For In2TeS (R-3m), the pressure is varied until the volume per atom is within 0.04 Å³ of 26.74 Å³. The runs use SevenNet-0 in SevenNet 0.13.0. The available settings are limited to 0, 0.5, 1 and 1.5 GPa.

The search begins at 0 GPa, which gives 27.27 Å³.

The last result is too high. Given that pressure lowers the volume per atom, the search moves to 0.5 GPa. This setting yields 27.00 Å³.

A linear estimate based on the last two runs gives roughly 0.98 GPa. The next run uses 1 GPa, nearest to that, and yields 26.76 Å³.

This run is within the tolerance. No further settings are tried.